Finding the biaxial strain in the (0001) plane that gives YAlO3 (R-3c) a chosen maximum zone-centre phonon frequency without LO shift

At what biaxial strain in the (0001) plane does the maximum zone-centre phonon frequency without LO shift of YAlO3 (R-3c) reach 754.0 cm⁻¹, to within 1.0 cm⁻¹? We answer this with calculations using PBEsol in VASP. We can carry out runs at 0, +0.5, +1 and +1.5 % and at no other settings.

Starting at 0 %, we find 763.4 cm⁻¹. An extreme setting was used first, and it produced a value above what we want. The search can only go one way from there. The next run, with +1 %, gives 743.9 cm⁻¹. A linear estimate from the last two runs puts the target near +0.48 %. The nearest setting we can use is +0.5 %, and it gives 753.6 cm⁻¹. This meets the tolerance, and no further runs are needed.